Which biaxial strain in the (001) plane gives VWO4 (Cmmm) the density we want?

I want the density of VWO4 (Cmmm) to come to 7.909 g/cm³, within 0.020 g/cm³, and I search for the biaxial strain in the (001) plane that achieves this with PBE calculations in CP2K. Keep in mind that the calculations cover just -2, -1, 0, +1 and +2 %. Values in between were not computed.

The first calculation is at 0 %. It gives 7.822 g/cm³.

The value so far is too low. Since stretching a crystal usually lowers its density, I know which side to search on, and I try -1 % next. It gives 7.910 g/cm³.

That is close enough to 7.909 g/cm³, and the search ends.